This search looks for the biaxial strain in the (0001) plane that gives Al3GaO6 (R-3) a volume per atom of 8.981 Å³, within 0.020 Å³. Each run is a calculation with LDA in SIESTA. Runs were possible at a fixed set of values, namely -1, 0, +1 and +2 %.

The search begins at 0 %, which gives 9.111 Å³. A known effect guides the next step: stretching a crystal usually gives it more volume. The value so far is too high. So the search moves to −1 %. That run gives 8.976 Å³. It lies within the tolerance of the target. No further run is needed.